# Which of the crystals of three elements has the wanted minimum direct gap?

The task is to find, among 10 crystals of three elements, a crystal whose minimum direct gap is 0.821 eV, to within 0.060 eV. Each candidate is calculated in turn with PBEsol in the unnamed plane-wave code. Each candidate's mean atomic mass is known in advance. The values are as follows.

```
candidate,mean atomic mass (u)
K2SeBr6 (Fm-3m),70.7
HfNiGe (half-Heusler),103.3
CaPbO3 (R-3),59.1
NaBiO3 (R3c),56.0
Cd4SeS3 (P-43m),78.1
Y2GaN3 (P3m1),48.3
LaScO3 (P-6m2),46.4
Al2BiSb (R3m),96.2
Mg2As2O7 (C2/m),28.2
CaTiN2 (P3m1),29.0
```

For crystals of three elements, a higher mean atomic mass has mostly gone together with a smaller minimum direct gap in earlier results. We use this to decide which candidate to try.

1. The search starts with Al2BiSb, which gives 0.412 eV.
2. That is too low, so the next candidate should have a lower mean atomic mass: Cd4SeS3, at 78.1 u. It gives 0.846 eV.

That is close enough to 0.821 eV, and the search ends with this crystal.